# How the biaxial strain in the (0001) plane is chosen to give Mg (hcp) a wanted c-axis Drude plasma energy

At which biaxial strain in the (0001) plane does the c-axis Drude plasma energy of Mg (hcp) come to 7.90 eV, within 0.05 eV? This is found out here by a series of calculations with PBEsol, carried out in SIESTA 5.4.2. Runs are restricted to a fixed set of settings, namely -3, -1.5, 0, +1.5 and +3 %.

First, the calculation is run at 0 %, giving 8.33 eV.

Here the result lies too high. To find out which way to go, a second run is needed, and it is made at -1.5 %. A value of 8.52 eV is obtained.

If a straight line is drawn through the last two results, the target is reached at about +3.4 %. The run is made at the nearest available setting, +3 %, and gives 7.81 eV.

Since the target falls between the values found at 0 % and +3 %, a setting between them is chosen next: +1.5 %. This gives 8.07 eV.

No available setting gives a result within the tolerance. The target, 7.90 eV, falls between the results of +1.5 % and +3 %, which are adjacent settings. Of these, +3 % comes closest, with 7.81 eV. If a straight line is drawn between the two results, it meets the target at roughly +2.5 %.

In the following table, the runs are shown in the sequence in which they were made.

```
strain (%)  c-axis Drude plasma energy (eV)
0                                      8.33
-1.5                                   8.52
3                                      7.81
1.5                                    8.07
```